Pressure needed to reach a target change in volume per atom in ReWO6 (P4/mmm)

At which pressure does the change in volume per atom of ReWO6 (P4/mmm) reach -1.528 %, within 0.200 %? This is answered here by calculations with PBE in VASP. Keep in mind that runs exist only for 2.5, 5, 7.5 and 10 GPa, so the answer must be one of these settings.

We begin at 10 GPa, where the calculation gives -3.807 %.

Run one used an extreme setting and fell short of the target. With only one direction left to try, 7.5 GPa came next and gave -2.929 %.

A straight line through the last two runs reaches the target at about 3.5 GPa. The nearest available setting is 2.5 GPa, which gives -1.031 %.

Since the target falls between the values at 2.5 GPa and 7.5 GPa, we try 5 GPa, which lies between them, and obtain -2.006 %.

The search ends without a match. Settings 2.5 GPa and 5 GPa sit next to each other and their results enclose -1.528 %, yet both fall outside the tolerance. The best available choice is 5 GPa, giving -2.006 %, and a straight line between the two results would reach the target near 3.8 GPa.